Which crystal to pick among carbon-doped crystals that contain germanium for a target substitution energy

The goal here is to find, among 11 carbon-doped crystals that contain germanium, one with a substitution energy of 1.355 eV, within 0.080 eV. Candidates were calculated one after another with PET-OMat-S in UPET 0.3.1.

Earlier calculations give the following values of change in volume per atom for the candidates.

```
candidate   crystal structure                                                              defect  change in volume (%)
GeS                       R3m   C-doped, −3% biaxial strain in the (0001) plane, cell of 32 atoms                  -0.2
Hf3Ge3N8                   R3                                           C-doped, cell of 28 atoms                   1.1
GeSn2N4                    Pm                                           C-doped, cell of 28 atoms                  -1.6
Si3Ge4Sn                 Amm2                                           C-doped, cell of 32 atoms                  -4.2
Si2GeN4                P2_1/m                                           C-doped, cell of 28 atoms                   1.2
Si2Ge                      Cm                                           C-doped, cell of 36 atoms                  -3.8
ZrSi2Ge3N8               R-3m                                           C-doped, cell of 28 atoms                   0.8
SiGe                     P3m1                                           C-doped, cell of 36 atoms                  -3.9
Si2Ge3Sn                 Imm2  C-doped, +2.4% biaxial strain in the (001) plane, cell of 30 atoms                  -2.7
SiGe2Sn                  P3m1                                           C-doped, cell of 36 atoms                  -3.4
Ge3N4                   Fd-3m                                           C-doped, cell of 28 atoms                   1.0
```

Earlier data on carbon-doped crystals that contain germanium point the way here. Those with a larger change in volume per atom mostly show a higher substitution energy.

Starting with C-doped Si3Ge4Sn, the calculated substitution energy is 0.863 eV. The result lies below the target. We therefore moved to a larger change in volume per atom and tried C-doped Si2Ge3Sn (-2.7 %), which gives 1.786 eV. Drawing a straight line through the two most recent results gives a change in volume per atom of roughly -3.4 %. Among those left, C-doped SiGe2Sn (-3.4 %) is nearest, and its result is 2.546 eV. With C-doped SiGe2Sn the value went the wrong way, contrary to the rule of thumb. Clearly the change in volume per atom does not decide everything, and the search goes on. Since the value is too high, the next candidate should have a smaller change in volume per atom. That is C-doped SiGe, at -3.9 %, and it yields 1.288 eV. That matches the target of 1.355 eV, and the search ends with this crystal.